Among 14 films that contain tungsten, one with a surface energy of 1.759 J/m², within 0.080 J/m², was sought by calculating candidates in sequence with Quantum ESPRESSO and PBEsol. For each candidate, the mean nearest-neighbour distance was already available from earlier calculations. These values are as follows.

| candidate | crystal structure | film | mean nearest-neighbour distance (Å) |
|---|---|---|---|
| W2MoSi6(001) | C222 | 6.6 Å | 2.520 |
| Nb2WMo(010) | Cmmm | 6.8 Å | 2.718 |
| CoWP(010) | Pnma | 3.7 Å | 2.273 |
| TiW2(11-20) | CdI2 type | 6.7 Å | 2.654 |
| NbW(010) | Cmme | 6.8 Å | 2.726 |
| Hf2W2N5(010) | C2/m | 4.3 Å | 2.047 |
| RuWO4(100) | Cmmm | 10.2 Å | 1.920 |
| TiWSi2(100) | Pmn2_1 | 7.9 Å | 2.435 |
| W3Mo2(010) | Fmmm | 4.5 Å | 2.569 |
| W4Mo(100) | C2/m | 6.4 Å | 2.606 |
| WMoN(11-20) | R3m | 7.2 Å | 2.041 |
| WP2(100) | C2/m | 14.8 Å | 2.396 |
| HfCoW(110) | Fmmm | 6.4 Å | 2.511 |
| W2Mo5(001) | C2/m | 5.2 Å | 2.553 |

Earlier results for films that contain tungsten show that those with a larger mean nearest-neighbour distance mostly have a higher surface energy, and I used this to guide the choice. I began with NbW(010), which gave 3.071 J/m². To bring the value down, I chose CoWP(010), whose mean nearest-neighbour distance is smaller at 2.273 Å. Its result was 2.658 J/m². The value was too high. RuWO4(100) has a smaller mean nearest-neighbour distance (1.920 Å) and gave 1.702 J/m². With this result inside the tolerance, this crystal is the one sought, found after three runs.